Calculations with r2SCAN+rVV10 in the unnamed plane-wave code were used to establish the biaxial strain in the (0001) plane at which Sc2Ge2Se2S3 (P3m1) attained a volume per atom of 21.663 Å³, with a tolerance of 0.030 Å³. The grid of settings comprised -1, -0.5, 0, +0.5 and +1 % only.

Starting at -0.5 %, we obtained 21.507 Å³. The result was too low. It is known that stretching a crystal usually gives it more volume. The search therefore moved to +0.5 %, and this run gave 21.791 Å³. The straight line through the previous two runs crossed the target at about +0.05 %. At 0 %, the setting nearest to this, the value was 21.650 Å³. This lay close enough to the target of 21.663 Å³, and the search stopped after three runs.